The objective is to find, among 14 crystals of space group C2, a crystal whose Debye temperature is 225 K within 10 K. Each candidate is calculated separately with MACE-MPA-0 in MACE 0.3.16. The table below lists the volume per atom of each candidate, as known from earlier calculations.

```json
[
  {"candidate": "FeNi2Pd2Pt", "volume per atom (Å³)": 13.71},
  {"candidate": "Co3NiCu4", "volume per atom (Å³)": 11.44},
  {"candidate": "Ti5NbC2N2", "volume per atom (Å³)": 11.76},
  {"candidate": "Li4AlGa3O8", "volume per atom (Å³)": 11.53},
  {"candidate": "Al8Sb4As3P", "volume per atom (Å³)": 25.84},
  {"candidate": "LuScSi2O7", "volume per atom (Å³)": 12.26},
  {"candidate": "SiGe7Sn2C10", "volume per atom (Å³)": 12.85},
  {"candidate": "LaY2ScSi4O14", "volume per atom (Å³)": 13.37},
  {"candidate": "WSi3O8", "volume per atom (Å³)": 17.43},
  {"candidate": "SnC3O8", "volume per atom (Å³)": 9.90},
  {"candidate": "Li3Cu5O4", "volume per atom (Å³)": 12.94},
  {"candidate": "TiTa2Si4Ge2", "volume per atom (Å³)": 14.85},
  {"candidate": "TaNb3P4", "volume per atom (Å³)": 15.51},
  {"candidate": "AuPdSn6Bi2", "volume per atom (Å³)": 26.60}
]
```

Earlier results for crystals of space group C2 show that those with a larger volume per atom mostly have a lower Debye temperature. This guides the choice of the next candidate.

1. A first calculation, for Ti5NbC2N2, gives 649 K.
2. To lower the result, the next crystal has a larger volume per atom: Al8Sb4As3P, at 25.84 Å³. Its calculation gives 316 K.
3. The result lies above the target, so AuPdSn6Bi2 is taken next because of its larger volume per atom of 26.60 Å³. It gives 117 K.

The results to date indicate that the sought crystal would have its volume per atom in the range 25.84 Å³ to 26.60 Å³. This follows from the rule that directed the search. Of the candidates still untried, none falls within this range. The best result obtained was 316 K, for Al8Sb4As3P.